Searching crystals that contain molybdenum for a crystal of given formation energy

Out of 11 crystals that contain molybdenum, which has a formation energy of −0.5215 eV/atom, within 0.0700 eV/atom? I computed candidates one after another with rVV10 in the unnamed plane-wave code. Each candidate's mean nearest-neighbour distance, from earlier calculations:

```
candidate    structure  mean nearest-neighbour distance (Å)
ReMo3O12            Pm                               1.8032
WMoSe4            Pmma                               2.5693
HfMo3Te8            Pm                               2.8015
PtMo3Te5Se3         Pm                               2.6668
NbMoSeS3            Pm                               2.4742
TaMoTe4          P-6m2                               2.8010
MoO3            P2_1/c                               1.7747
WMo3Te6Se2        Imm2                               2.7023
MoSn4S10         P-3m1                               2.5851
WMoSe4            P3m1                               2.5894
Zr2MoSnSe8        P2/m                               2.6614
```

Among crystals that contain molybdenum, those with a larger mean nearest-neighbour distance have mostly had a higher formation energy in earlier results. That guides which candidate to try.

First candidate PtMo3Te5Se3, result −0.1942 eV/atom. Too high. A smaller mean nearest-neighbour distance should help, so NbMoSeS3 (2.4742 Å) comes next and yields −0.9776 eV/atom. A linear estimate from the last two points gives a mean nearest-neighbour distance of about 2.5863 Å. MoSn4S10 (2.5851 Å) is nearest and gives −0.4881 eV/atom. This crystal fits, so the search stops.